The workflow varies the share of O replaced by S for Ag2O (Pn-3m). It stops when the calculated volume per atom is within 0.40 Å³ of 19.62 Å³. All runs use r2SCAN+D3(BJ)-ATM in the unnamed plane-wave code. Calculations are restricted to the settings 0, 25, 50, 75 and 100 %.

A first calculation is made at 0 %. It returns 17.74 Å³. With 25 %, the second run gives 19.61 Å³. It is chosen because the first run, made at the end of the range, gave a value that is too low. Only one side of the range was left to search. This meets the tolerance. The workflow ends the search.